This section searches for the biaxial strain in the (001) plane that brings the density of AgAuS (Fddd) to 9.23 g/cm³, to within 0.01 g/cm³, using PBEsol calculations in VASP. Calculations can be run only at the settings -2.4, -1.2, 0, +1.2 and +2.4 %, so the answer has to be taken from among these values.

At 0 %, the first run yields 9.26 g/cm³. Here the value is too high, and stretching a crystal usually lowers its density. This points to +2.4 % as the next setting, which yields 9.18 g/cm³.

Following a straight line through the last two runs, the target lies near +0.9 %. The next run uses +1.2 %, the nearest setting, and gives 9.22 g/cm³. The target, 9.23 g/cm³, is reached within the tolerance, so the search ends.